# Finding the pressure that gives KLaSn2O6 (P4/mmm) a wanted change in volume per atom

Question: at what pressure is the change in volume per atom of KLaSn2O6 (P4/mmm) equal to -1.730 %, within 0.200 %? Method: PBE calculations with the unnamed plane-wave code. The choice is limited to 2.5, 5, 7.5 and 10 GPa, the only settings at which runs can be made.

A first run at 5 GPa gives -3.201 %. We are too low, and a single run says nothing about the direction. So we also run at 10 GPa, which gives -5.894 %. A linear estimate from the last two runs points to about 2.3 GPa, so we run at 2.5 GPa, the closest setting, and get -1.676 %. The result is within the tolerance, so no more runs are needed. The search took three runs.